Calculations with HSE06@PBE in GPAW were performed for one candidate at a time, to identify which of 11 films with (010) faces has an electron affinity of 2.4 eV within 0.1 eV. All crystal structures were relaxed beforehand with PBEsol. The candidates and their band gaps, as obtained in earlier calculations, are as follows.

| candidate | crystal structure | film | band gap (eV) |
|---|---|---|---|
| LaSbO4(010) | Pbcn | 12.9 Å | 4.412 |
| Ge4SnTe3Se2(010) | Cm | 4.1 Å | 1.031 |
| ZrHfSeO3(010) | – | 10 Å, Se at the surface | 3.092 |
| Si3Ge(010) | Imm2 | 19.2 Å, H-capped | 1.053 |
| Si5Sn(010) | Imm2 | 11.9 Å, H-capped | 1.234 |
| PbSO3(010) | P2_1/m | 5.3 Å | 4.392 |
| K4SeC4S3N4(010) | – | 13 Å, Se at the surface | 5.144 |
| Si6P2N4O3(010) | – | 8 Å, P at the surface | 2.404 |
| AlIn2As3(010) | Imm2 | 18.9 Å | 1.410 |
| CaCdS2O8(010) | Amm2 | 6.9 Å | 5.768 |
| Mg2CdO3(010) | Immm | 4.4 Å | 3.234 |

The choice of candidates relied on earlier results for films with (010) faces, in which the electron affinity is mostly smaller where the band gap is larger.

1. First, LaSbO4(010) was calculated. The result is 2.1 eV.
2. The result is too low. The next candidate, Mg2CdO3(010), has a smaller band gap (3.234 eV) and gives 3.0 eV.
3. A straight line through the last two results puts the target at a band gap of about 4.019 eV. Of the remaining candidates, PbSO3(010) (4.392 eV) comes nearest and gives 2.6 eV.

The search ended without a match. From the results obtained and the selection rule, the target crystal is expected to have a band gap between 4.392 eV and 4.412 eV, but none of the untried candidates falls in this interval. The closest value was obtained for PbSO3(010), at 2.6 eV.